Te (P3_121): setting the lattice parameter a by means of pressure

Calculations with PBE+D3(BJ) in the unnamed code are carried out at several settings of pressure in order to determine where the lattice parameter a of Te (P3_121) reaches 4.072 Å, within 0.010 Å. Calculations are available only at the following settings: 0, 1.5, 3, 4.5 and 6 GPa.

The search begins at 0 GPa, where the result is 4.320 Å.

With the value too high, the relation that pressure usually shortens the lattice parameters determines the side on which to continue. The run at 3 GPa returns 4.169 Å.

From the last two points, a linear estimate puts the target at roughly 4.9 GPa. Using 4.5 GPa, the nearest available setting, the calculation gives 4.113 Å.

A linear estimate based on the last two results places the target near 5.6 GPa. The run is made at the closest available setting, 6 GPa, and yields 4.066 Å.

This result is within the tolerance, and the search ends after four runs.